### A target ionisation energy among sheets that contain sulfur

The task is to find which of 11 sheets that contain sulfur has an ionisation energy of 6.01 eV, within 0.05 eV. The ionisation energy is calculated for one candidate at a time, with HSE06 in VASP. Before these calculations, the structures were relaxed with PBE, which is not the method used for the values themselves.

Earlier calculations provide the band gap for each of the candidates, which we collect in the table below.

| candidate | band gap (eV) |
|---|---|
| GaIn3Te2SeS | 2.03 |
| Sc2Ge2S5 | 1.50 |
| Ga2In2TeS3 | 1.95 |
| Hf3TeS5 | 0.80 |
| Bi3Sb3Se8S | 1.14 |
| Ti2SeS3 | 1.31 |
| Zr2SeS3 | 1.58 |
| Hf2SeS3 | 1.70 |
| Hf4Se5S3 | 1.43 |
| P2Te2S | 1.05 |
| ZnS | 3.83 |

Earlier results for sheets that contain sulfur show that those with a larger band gap mostly have a higher ionisation energy, and we use this to guide the choice of the next candidate.

The search starts with Hf4Se5S3, for which the result is 6.24 eV. The value is too high. A smaller band gap should help, so we take Bi3Sb3Se8S, whose band gap is 1.14 eV, and obtain 6.02 eV. The search is thus finished after two runs, since this crystal is the one we set out to find.